Target: a mean nearest-neighbour distance of 2.021 Å for ZrHf3O8 (P-42m), within 0.002 Å. Setting varied: biaxial strain in the (001) plane. Method: PET-MAD-S 1.6+D3(BJ) in UPET 0.3.1. Values are available at -3.6, -2.4, -1.2 and 0 %. Other settings have no entries.

The search begins at 0 %, with a result of 2.058 Å. So far the result is too high. We know that stretching a crystal usually moves its atoms apart. This points to −2.4 %, which gives 2.034 Å. A straight line through the last two runs reaches the target at about −3.7 %. The nearest available setting is −3.6 %. It gives 2.021 Å. This is within the tolerance. The search ends here.